Candidates for a given volume per atom among crystals that contain niobium

It is to be found which of 13 crystals that contain niobium reaches a volume per atom of 10.866 Å³ to within 0.300 Å³. For this, r2SCAN calculations in VASP 6.6.1 are run on one candidate at a time.

Each candidate is listed below with its mean atomic mass, which was known beforehand.

<table>
<tr><th>candidate</th><th>structure</th><th>mean atomic mass (u)</th></tr>
<tr><td>HfNb5N6</td><td>C2/m</td><td>60.59</td></tr>
<tr><td>NbVO4</td><td>Cmmm</td><td>34.64</td></tr>
<tr><td>ZrHfNbN3</td><td>P3m1</td><td>67.44</td></tr>
<tr><td>TaNbRuW</td><td>F-43m</td><td>139.69</td></tr>
<tr><td>TaNbAl2O8</td><td>C2</td><td>37.98</td></tr>
<tr><td>TiNb</td><td>Pmmn</td><td>70.39</td></tr>
<tr><td>TaNb3P2N2</td><td>Pm</td><td>68.70</td></tr>
<tr><td>Nb3WO8</td><td>C2/m</td><td>49.21</td></tr>
<tr><td>Sr2LaNbO6</td><td>P4/mmm</td><td>50.30</td></tr>
<tr><td>Nb2Ag</td><td>Fmmm</td><td>97.89</td></tr>
<tr><td>Hf2NbN3</td><td>I4/mmm</td><td>81.98</td></tr>
<tr><td>LaNbPb2O6</td><td>Pmm2</td><td>74.22</td></tr>
<tr><td>NbMoN</td><td>P4/nmm</td><td>67.62</td></tr>
</table>

For crystals that contain niobium, it is known from earlier results that a higher mean atomic mass mostly goes with a larger volume per atom. Candidates are chosen with this in mind.

A first calculation was made for ZrHfNbN3, giving 11.427 Å³.

That is too high, so the next candidate should have a lower mean atomic mass: HfNb5N6, with a mean atomic mass of 60.59 u. It gives 10.903 Å³.

This crystal is therefore taken to be the one sought, and the search is concluded after two runs.